## Finding the pressure at which CoRuSi2 (P4mm) reaches a given mean nearest-neighbour distance

The mean nearest-neighbour distance of CoRuSi2 (P4mm) depends on the pressure. We seek the setting that gives 2.3038 Å, within 0.0010 Å, using calculations with PBEsol in VASP. Calculations are available only at the following settings: 0, 3, 6, 9 and 12 GPa.

Starting at 12 GPa, we obtain 2.2906 Å. We know from physics that pressure usually brings the atoms closer together. With the present value too low, the appropriate next setting is 9 GPa, and the calculation there gives 2.2972 Å. A straight line through the last two runs reaches the target at about 6.0 GPa. The nearest available setting is 6 GPa, which gives 2.3041 Å. The result therefore meets the target within the tolerance. In total, three runs were needed.